The question for MgSiAs2 (I-42d) is which biaxial strain in the (001) plane puts its density at 3.62 g/cm³, allowing 0.01 g/cm³ either way. We find out with PBEsol calculations in VASP. Only the settings -3, -1.5, 0, +1.5 and +3 % were available for the calculations.

Starting with −3 %, we get 3.66 g/cm³.

The value so far is too high. Since stretching a crystal usually lowers its density, the next setting should lie on the side that corrects this, so we try −1.5 %, which gives 3.62 g/cm³.

The result is within the tolerance, so the search is complete after two runs in total.